**Search for a target density of states near the Fermi level among crystals of space group P2_1/m**

From a set of 10 crystals of space group P2_1/m, a crystal with a density of states near the Fermi level of 0.284 states/eV per atom, within 0.009 states/eV per atom, is to be found. For this, SCAN calculations in VASP 6.6.1 are carried out on one candidate after another. Structural relaxation had been performed separately, with PBE, before the values reported here were computed.

The mean atomic mass is already known for each candidate and is listed in the following table.

```
candidate	mean atomic mass (u)
HfTiB2	61.99
CoNiB2	34.81
CoPtB2	68.91
AuPtSi2	112.06
HfTiSi2	70.63
CoPdB2	46.74
NiPdGe2	77.59
TiVSi2	38.74
ZrTiSi2	48.82
MnCoB2	33.87
```

Among crystals of space group P2_1/m, earlier results indicate that a higher mean atomic mass mostly goes with a lower density of states near the Fermi level. The search uses this as a guide. For NiPdGe2, the first candidate, the result is 0.317 states/eV per atom. To bring the result down, a candidate with a higher mean atomic mass is needed. The next calculation is for AuPtSi2, with a mean atomic mass of 112.06 u, and gives 0.288 states/eV per atom. This crystal is therefore the one sought, and the search ends here.